Among 10 crystals that contain sulfur, the aim is to find one whose transverse speed of sound equals 2.28 km/s to within 0.04 km/s. Candidates are calculated one after another with PET-OMat-S in UPET.

Each candidate's mean atomic mass is known in advance and appears in the following table.

| candidate | mean atomic mass (u) |
|---|---|
| PdPt3S4 (Fmmm) | 102 |
| Zn5HgTe5S (Cm) | 100 |
| Al2CuAgS4 (I-4) | 44 |
| AlCdSbS (R3m) | 73 |
| MgCo4S6 (R-3) | 41 |
| MgMnCu4Si2S8 (Pm) | 40 |
| Hg7SeS6 (Imm2) | 120 |
| NaSmS2 (P4/mmm) | 59 |
| Sr3Nb2S7 (C2/m) | 56 |
| GaCuSeS (P3m1) | 61 |

For crystals that contain sulfur, earlier results indicate that the mean atomic mass and the transverse speed of sound mostly move in opposite directions: a higher mean atomic mass tends to accompany a smaller value of transverse speed of sound. The choice of candidates follows this. The first candidate is PdPt3S4, with a transverse speed of sound of 1.85 km/s. To raise the value, the next candidate is AlCdSbS, with a lower mean atomic mass of 73 u. Its result is 2.26 km/s. This crystal fulfils the condition, which concludes the search.